# Looking for a crystal with a chosen band gap among crystals that contain sulfur

In this part I wanted to find out which of 8 crystals that contain sulfur has a band gap of 0.578 eV, within 0.050 eV. I calculated the band gap for one candidate at a time with PBEsol+SOC in GPAW. The atomic positions and cell shapes come from a relaxation that I had done before with PBEsol. Since the mean atomic mass was already available for all candidates, I collected it in this table.

```
candidate          mean atomic mass (u)
ZnS (P6_3/mmc)                       49
Li3NbTe3S (R3m)                      66
Cd2SeS (P3m1)                        84
MgZnSeS (P3m1)                       50
PtGe3S4 (Pmmm)                       68
Cd4SeS3 (P3m1)                       78
BeCd3Se2S2 (Cmm2)                    71
SnS (zinc blende)                    75
```

Among crystals that contain sulfur, a higher mean atomic mass mostly goes with a smaller band gap, according to earlier results. This helped me decide which candidate to try.

I began the search with ZnS and obtained 1.119 eV. To bring the result down, I went to Li3NbTe3S, which has a higher mean atomic mass (66 u). Its result was 1.324 eV. For Li3NbTe3S, the value went in the wrong direction, which shows that the mean atomic mass alone does not decide the result. I kept on with the search. Because the result was too high, I looked for a higher mean atomic mass and chose Cd2SeS at 84 u. I got 0.542 eV. This crystal matches the target of 0.578 eV within the tolerance, which ended my search.